Which of 13 films that contain oxygen has an electron affinity of 2.584 eV, within 0.200 eV? The electron affinity is calculated with PBE in SIESTA, one candidate at a time.

For each candidate, the mean nearest-neighbour distance is already known from previous calculations:

```
candidate,crystal structure,film,mean nearest-neighbour distance (Å)
In2Si2O7(110),C2/m,10.5 Å,1.7495
KClO3(100),Pnma,6.9 Å,1.8045
Ti3Se2O4(001),–,"7 Å, Se at the surface",2.0486
BaSr2CaO4(11-20),–,"8 Å, Ca at the surface",2.3684
Li8Cu2O5(111),–,"13 Å, Cu at the surface",1.9984
ZrO2(110),I4_1/amd,5.6 Å,1.9782
Sc2O3(0001),P-3m1,5.5 Å,2.1324
YScO3(11-20),P3m1,5.3 Å,2.0490
Sc2BiBrO4(101),P4/mmm,10.8 Å,2.1455
Ba2LaTaO6(010),C2/m,9.1 Å,2.1707
Na2O(111),antifluorite,12.8 Å,2.4341
BaSnO2(010),P2_1/c,16.4 Å,2.2716
BaMgAg2O4(001),–,"9 Å, Mg at the surface",2.1009
```

Within films that contain oxygen, the electron affinity has mostly been smaller where the mean nearest-neighbour distance is larger, according to earlier results. This rule, limited to films that contain oxygen, steers the choice of candidates.

The first calculation, for Sc2O3(0001), gives an electron affinity of 3.018 eV. Since the result lies above the target, we turn to a crystal with a larger mean nearest-neighbour distance. This is Ba2LaTaO6(010), at 2.1707 Å, and it gives 2.387 eV. This crystal meets the target of 2.584 eV, and the search stops after two runs.